## Which biaxial strain in the (0001) plane gives MnCO3 (R-3c) the band gap we want?

I want the band gap of MnCO3 (R-3c) to come to 2.358 eV, within 0.005 eV, and I search for the biaxial strain in the (0001) plane that achieves this with PBE calculations in VASP 6.6.1. Keep in mind that the calculations cover just -3, -2, -1 and 0 %. Values in between were not computed.

My first run, at −3 %, gives 2.309 eV. My first run already used a setting at one end of the range, and its value came out too low. That leaves only settings on one side, so I try −1 % next. It gives 2.383 eV.

By a straight line through the two most recent points, the target lies at about −1.7 %. At −2 %, the closest setting I can use, I get 2.359 eV. This is within the tolerance of the target, so I stop here after three runs.